Goal: find one of 12 crystals that contain gallium with a formation energy of -0.56 eV/atom, within 0.02 eV/atom. Candidates are calculated one by one with PBE+D3(BJ) in the unnamed code.

For each candidate, the mean nearest-neighbour distance is known from earlier calculations. The table shows these values.

```
candidate          mean nearest-neighbour distance (Å)
GaSbTe3 (C2/m)                                    2.81
Ga4Te3Se (P-3m1)                                  2.54
AlGaTeSe2 (R3m)                                   2.60
Na2Ga2TeSe3 (R3m)                                 2.71
GaIn3Se2S2 (Pm)                                   2.50
GaInSeS (R3m)                                     2.51
GaIn3Se4 (P3m1)                                   2.62
ScGaTe3 (P3m1)                                    2.75
Al2GaIn3Se6 (Cm)                                  2.56
GaAsTeSe2 (R3m)                                   2.67
GaS (zinc blende)                                 2.52
GaBiTe4 (P2/m)                                    2.92
```

The choice follows a trend seen in earlier results for crystals that contain gallium. When the mean nearest-neighbour distance is larger, the formation energy is mostly higher too. First we calculate GaBiTe4. The formation energy is -0.02 eV/atom. This is too high. So a crystal with a smaller mean nearest-neighbour distance is next: GaS, with 2.52 Å. It gives -0.27 eV/atom. The result is above the target. Next is GaIn3Se2S2, whose mean nearest-neighbour distance is smaller, at 2.50 Å. It gives -0.55 eV/atom. This crystal is the match. The search took three runs.